**Exercise: finding a wanted volume per atom among crystals with the rock-salt structure**

There are 10 candidates, all of them crystals with the rock-salt structure. We want one with a volume per atom of 22.12 Å³, accurate to 0.80 Å³. The calculations use r2SCAN, run in VASP. The mean atomic mass of each candidate is already known. It is listed below.

| candidate | mean atomic mass (u) |
|---|---|
| LiBe | 7.98 |
| LaBi | 173.94 |
| CaS | 36.07 |
| LaTe | 133.25 |
| GaAs | 72.32 |
| LuSe | 126.97 |
| MgO | 20.15 |
| YSb | 105.33 |
| LiBr | 43.42 |
| ZrC | 51.62 |

Earlier results for crystals with the rock-salt structure show a trend. Those with a higher mean atomic mass mostly have a larger volume per atom. We use this to guide the choice.

A first calculation for LiBr yields a volume per atom of 20.33 Å³.

The last result lies below the target. We pick ZrC, since its mean atomic mass of 51.62 u is higher. Its result is 13.08 Å³.

With ZrC, the search took a step backwards. The mean atomic mass is evidently not the only influence. We keep searching. We are below the target. We therefore move to a higher mean atomic mass. The candidate LuSe has 126.97 u and gives 22.18 Å³.

The result agrees with the target 22.12 Å³ within the tolerance. The search ends with this crystal after three runs.